**Effect of biaxial strain in the (0001) plane on the band gap of MoTeSe (P6_3mc)**

Sought here is the biaxial strain in the (0001) plane at which MoTeSe (P6_3mc) attains a band gap of 0.601 eV, within 0.006 eV, as calculated with PBE+D3(BJ) in VASP. At present, runs can be set up at -1.6, -0.8, 0, +0.8 and +1.6 % only.

With the first setting, 0 %, the value is 0.555 eV.

This is below the target, and one run does not show which way to go, so a second run is made at −1.6 %. It gives 0.612 eV.

With the target bracketed by −1.6 % and 0 %, the run at −0.8 % follows, giving 0.581 eV.

No setting reaches the target. The results for the neighbouring settings −1.6 % and −0.8 % lie on either side of 0.601 eV, but neither is within the tolerance. Closest is −1.6 %, at 0.612 eV. A straight line between the two results crosses 0.601 eV at about −1.32 %.

The table below gives every run in the order of execution.

| strain (%) | band gap (eV) |
|---|---|
| 0 | 0.555 |
| −1.6 | 0.612 |
| −0.8 | 0.581 |